## Tuning the mean nearest-neighbour distance of TiTaNbRu3 (Amm2) by biaxial strain in the (010) plane

The task is to find the biaxial strain in the (010) plane that brings the mean nearest-neighbour distance of TiTaNbRu3 (Amm2) to 2.6063 Å within 0.0030 Å. To this end, calculations were performed with PBEsol in VASP. It should be noted that results can be obtained only at -3.6, -2.4, -1.2 and 0 %.

The initial run was made at −1.2 % and produced 2.6274 Å. The value obtained so far is too high. Since stretching a crystal usually moves its atoms apart, the next run was made at −3.6 %, which gives 2.5770 Å.

A linear estimate from the last two results places the target at about −2.2 %. The run was made at −2.4 %, the closest setting available, and yielded 2.6073 Å. This lies within the tolerance of the target, and the search is concluded after three runs.